For 12 crystals of space group R-3m, the question is which one has a minimum direct gap of 1.5 eV, give or take 0.1 eV. The minimum direct gap of each candidate is calculated in turn with WC in GPAW 26.7.0. All structures were first relaxed with PBEsol, and these relaxed structures were used here.

For each candidate, the table gives the mean atomic mass, which is known beforehand.

| candidate | mean atomic mass (u) |
|---|---|
| HfTiO4 | 48.39 |
| HfGeO4 | 52.52 |
| Ba2PCl | 85.27 |
| Ba2AsCl | 96.26 |
| SnPbTe2 | 145.28 |
| KYS2 | 48.03 |
| AlCuO2 | 30.63 |
| NaBiS2 | 74.02 |
| Ba2PI | 108.13 |
| RbYO2 | 51.59 |
| Ba2NCl | 81.03 |
| BaCaC2O6 | 29.74 |

For crystals of space group R-3m, earlier results suggest that the minimum direct gap is mostly smaller where the mean atomic mass is higher. Candidates are chosen with this in mind. For SnPbTe2, the first candidate, the result is 0.3 eV. Since the value is below the target, a candidate with a lower mean atomic mass is chosen: Ba2AsCl, at 96.26 u. Its result is 1.0 eV. By a linear estimate from the last two results, the target corresponds to a mean atomic mass of about 61.25 u. Among those left, HfGeO4 is nearest with 52.52 u. It gives 2.1 eV. The last two results, joined by a straight line, point to a mean atomic mass near 76.38 u. Next is NaBiS2, whose mean atomic mass of 74.02 u is the closest remaining. The result is 1.5 eV. Here the search is complete. This is the crystal that matches 1.5 eV.